The question is at which share of Ga replaced by Al the band gap of Ga5In3As8 (Amm2) reaches 0.982 eV, within 0.050 eV. Calculations with LDA in CP2K are used to answer it. The accessible settings are limited to 0, 60, 80 and 100 %, and the answer is therefore confined to these values.

A first calculation was made at 0 %. It gave 0.000 eV. Since the first run already sat at the end of the range and fell short of the target, the only settings left to test are on the opposite side. Setting 80 % was taken next and gave 0.768 eV. The target was approached but not reached. The next run was therefore made further along, at 100 %, and it gave 0.976 eV. This meets the target of 0.982 eV: at 100 %, the result is 0.976 eV. The search took three runs.